Which strain along [110] under uniaxial stress gives SiO2 (rutile) a volume per atom of 7.57 Å³, to within 0.01 Å³? We find out by calculating with BKS in LAMMPS 22 Jul 2025. We can only run calculations at -2, -1, 0, +1 and +2 %, so those are the settings we have to work with.

Running first at −2 %, we get 7.54 Å³. Right now we are too low. Here the physics helps: stretching a crystal usually gives it more volume. That points us to 0 %, which gives 7.62 Å³. A straight line through our last two results says about −1.2 %. We pick −1 %, the setting nearest to it, and get 7.58 Å³. We now hit 7.57 Å³ within the tolerance, which finishes the search after three runs.